**Choosing the pressure that gives Ag (fcc) a wanted Fermi velocity**

We look for the pressure at which Ag (fcc) has a Fermi velocity of 14.29 ×10⁵ m/s. A deviation of up to 0.01 ×10⁵ m/s is accepted. The calculations use PBEsol in GPAW. The only settings that can be computed are 0, 1.5, 3, 4.5 and 6 GPa.

The first run is at 0 GPa. It gives 14.17 ×10⁵ m/s. The first run was made at a setting at one end of the range, and its value was too low, so only settings on one side remain. The next run therefore uses 1.5 GPa, which gives 14.22 ×10⁵ m/s. Drawing a straight line through the last two results gives about 3.6 GPa for the target. The nearest setting available is 3 GPa. It yields 14.28 ×10⁵ m/s. The result falls inside the tolerance. The search is complete.